At which thickness of a film with (100) faces does the band gap of ZrSO (P4/nmm) come to 1.432 eV, within 0.050 eV? Calculations with r2SCAN+D3(BJ) in the unnamed code answer this. The data set covers 3.6, 9, 14.4 and 19.9 Å and no intermediate settings.

The first run, at 14.4 Å, gives 1.630 eV. The value is above the target. With only one run, the direction is not yet known, so 3.6 Å is tried next and gives 2.388 eV. The wrong way, then. A run on the opposite side, at 19.9 Å, gives 1.439 eV. With the target of 1.432 eV met within the tolerance, the search ends.